For MoS2 (P6_3/mmc) I look for the pressure that brings the band gap to 0.446 eV, give or take 0.020 eV, using LDA (VWN) in FLEUR MaX-R8.1. Before these calculations I had relaxed all crystal structures with PBE+D3(BJ). I can only run the calculations at 0, 2, 4 and 8 GPa.

Run 1, at 0 GPa, gives 0.691 eV. My first run was at one end of the range of settings, and its value came out too high. That leaves only settings on one side, so I ran 2 GPa next. It gives 0.552 eV. Taking the last two points as a straight line puts the target at roughly 3.5 GPa, so I go to 4 GPa, the nearest setting. It gives 0.446 eV. That is within the tolerance, so I stop here after three runs.